### Which pressure gives Hf2SiGeO8 (I-4) the wanted density

We look for the pressure that brings the density of Hf2SiGeO8 (I-4) to 8.049 g/cm³ (tolerance 0.020 g/cm³), calculating with MACE-MPA-0 in MACE. Settings available for runs: 0, 3, 6 and 12 GPa. Intermediate values are not covered.

A first run at 0 GPa yields 7.904 g/cm³. Pressure raises the density. With the value so far too low, the search continues at 3 GPa, which yields 8.009 g/cm³. The last step went the right way but not far enough, so the next run is at 12 GPa. It gives 8.295 g/cm³. Between 3 GPa and 12 GPa lies the target, so we run at 6 GPa, which gives 8.108 g/cm³. Between 3 GPa and 6 GPa there is no further setting, and the target 8.049 g/cm³ lies between their results. Neither is within the tolerance. The closest result is 8.009 g/cm³, from 3 GPa. Interpolating linearly, the target would be met at about 4.2 GPa.